For In2Ni3Sb2 (C2/m), we look for the biaxial strain in the (001) plane giving a volume per atom of 17.75 Å³, accepting results within 0.05 Å³. The calculations use r2SCAN in VASP 6.6.1. Only the settings -1.5, 0, +1.5 and +3 % are available for runs in this workflow.

A first calculation at 0 % returns 18.03 Å³. Because stretching a crystal usually gives it more volume and the current value is too high, the workflow selects -1.5 % as the next setting. It returns 17.74 Å³.

With this value inside the tolerance, the workflow finishes. An interpolation between the runs puts the exact target of 17.75 Å³ at roughly -1.45 %.